## Control of mean nearest-neighbour distance in Zr4TiN5 (R-3m) by biaxial strain in the (0001) plane

Calculations with PBEsol in VASP 6.6.1 are used to find the biaxial strain in the (0001) plane that brings the mean nearest-neighbour distance of Zr4TiN5 (R-3m) to 2.244 Å within 0.001 Å. Only the following settings can be evaluated: -0.5, 0, +0.5 and +1 %.

The search begins at 0 %, which gives 2.235 Å. The value so far is too low. Since stretching a crystal usually moves its atoms apart, the next run uses +0.5 %, which gives 2.240 Å. A straight line through the last two runs reaches the target at about +0.90 %. The nearest available setting is +1 %, which gives 2.244 Å. This meets the tolerance, and the search is complete after three runs.